**Determination of the strain along [1-100] under uniaxial stress at which BN (P6_3/mmc) attains a prescribed mean nearest-neighbour distance**

The strain along [1-100] under uniaxial stress at which the mean nearest-neighbour distance of BN (P6_3/mmc) attains 1.453 Å, to within 0.002 Å, is to be determined. For this purpose, calculations are carried out with GFN1-xTB using tblite. The settings open to calculation are restricted to -3, -1.5, 0, +1.5 and +3 %.

The first run, at 0 %, gives 1.446 Å. Because the current result is too low and stretching a crystal usually moves its atoms apart, the search proceeds to +1.5 %. The value found there is 1.450 Å. If the last two runs are joined by a straight line, the target is reached at about +2.6 %. The nearest setting that can be used is +3 %, where the value is 1.454 Å. This is within the tolerance, and the search ends.